Target density for ScAl3 (Cu3Au type): a search over pressure

The question addressed is which pressure gives ScAl3 (Cu3Au type) a density of 3.04 g/cm³ to within 0.02 g/cm³. The answer comes from a series of PET-MAD-S 1.6 calculations in UPET. No runs can be made between the listed settings, which are 0, 4, 8 and 12 GPa.

The first run, at 8 GPa, gives 3.30 g/cm³.

The latest result is too high. The next setting is taken from the side indicated by the fact that pressure raises the density, so the search proceeds to 0 GPa, where the value is 3.04 g/cm³. This meets the target within the allowed tolerance, and the search ends with two runs in total.